## Tuning the mean nearest-neighbour distance of InNi2Sb (Pmn2_1) by strain along [010] under uniaxial stress

At what strain along [010] under uniaxial stress is the mean nearest-neighbour distance of InNi2Sb (Pmn2_1) equal to 2.5320 Å, within 0.0010 Å? We answer with PBEsol runs in VASP 6.6.1. Runs are possible only at -3, -2, -1 and 0 %.

The first run, at 0 %, gives 2.5599 Å. Because stretching a crystal usually moves its atoms apart, a result that is too high calls for −2 % next. It gives 2.5470 Å. The last step went the right way but not far enough, so the next run is at −3 %, further on. It gives 2.5317 Å. This is within the tolerance, and the search stops here, after three runs. By interpolating between runs, the value 2.5320 Å itself falls at about −2.98 %.